For GaSe (P6_3/mmc), we look for the biaxial strain in the (10-10) plane that brings the mean nearest-neighbour distance to 2.4701 Å, within 0.0005 Å. Each run uses PET-OMat-S+D3(BJ) in UPET. Here the calculations cover -1, 0, +1 and +2 % and no other settings.

The first run, at +1 %, gives 2.4681 Å.

Right now we are too low. Here the physics helps: stretching a crystal usually moves its atoms apart. That points us to +2 %, which gives 2.4699 Å. That falls inside the tolerance around the target, and we are done after two runs.